# Maximum zone-centre phonon frequency without LO shift of HgSe (zinc blende) as a function of biaxial strain in the (111) plane

Here the maximum zone-centre phonon frequency without LO shift of HgSe (zinc blende) should come out at 219.54 cm⁻¹, within 0.60 cm⁻¹. The unknown is the biaxial strain in the (111) plane. We search for it with Stillinger-Weber runs in LAMMPS 22 Jul 2025. The available settings are -2.4, -1.2, 0, +1.2 and +2.4 %. No others can be run.

We start at 0 %. The result is 216.29 cm⁻¹.

The result lies below the target, and one run gives no direction. So we also run at -1.2 %, which gives 219.78 cm⁻¹.

That is close enough to 219.54 cm⁻¹. The search stops after two runs.